The aim is to find the strain along [100] under uniaxial stress that brings the effective hole mass of Cs2Te3 (Cmc2_1) to 1.30 mₑ with a tolerance of 0.01 mₑ. Calculations are carried out at the SCAN level in VASP. The crystal structures had previously been relaxed with r2SCAN. The settings considered here are limited to -2, -1, 0, +1 and +2 %.

An initial run at 0 % yields 1.24 mₑ.

As the result lies below the target and the direction of change is not yet known, a second calculation is carried out at +1 %. It gives 1.28 mₑ.

Although the last step approached the target, it fell short, so a run further on, at +2 %, is made. This yields 1.33 mₑ.

The target of 1.30 mₑ is bracketed by the neighbouring settings +1 % and +2 %, but both results lie outside the tolerance. The best available setting is +1 %, which gives 1.28 mₑ, and a straight-line interpolation puts the target at approximately +1.4 %.